### Searching oxygen-doped crystals for a given change in volume per atom

Among 10 oxygen-doped crystals, which one has a change in volume per atom of −0.479 %, within 0.050 %? I find out with LDA calculations in Quantum ESPRESSO, one crystal at a time. For each candidate, the distance to the site's neighbours is known from earlier work, and I collect the values in the following table.

```
candidate  crystal structure                                                                defect  mean distance to neighbours (Å)
BaCaCl2F2               P4mm                                             O-doped, cell of 24 atoms                           2.7187
Si3N4                   P31c                                             O-doped, cell of 28 atoms                           1.8038
ScAlInN3                P3m1                                             O-doped, cell of 24 atoms                           2.2005
GaInN2                  P3m1  O-doped, +0.75% biaxial strain in the (0001) plane, cell of 36 atoms                           2.1021
Ta2CN                   Pmma                                             O-doped, cell of 32 atoms                           2.2640
GaIn2N3                 P3m1                                             O-doped, cell of 36 atoms                           2.1159
GaAl3N4                 P3m1                                             O-doped, cell of 32 atoms                           1.9441
Ag2F               CdI2 type                                             O-doped, cell of 27 atoms                           2.3162
KWN2F                 P4/mmm                                             O-doped, cell of 30 atoms                           1.8812
AlIn3N4                 P3m1                                             O-doped, cell of 32 atoms                           2.1615
```

To pick candidates, I rely on what earlier results show for oxygen-doped crystals: those with a larger distance to the site's neighbours mostly have a smaller change in volume per atom.

1. I begin the search with O-doped ScAlInN3 and obtain −0.018 %.
2. Too high. The next candidate should have a larger distance to the site's neighbours, so I pick O-doped Ag2F (2.3162 Å), which gives −0.497 %.

It matches the target of −0.479 % within the tolerance, so this is the crystal I was looking for.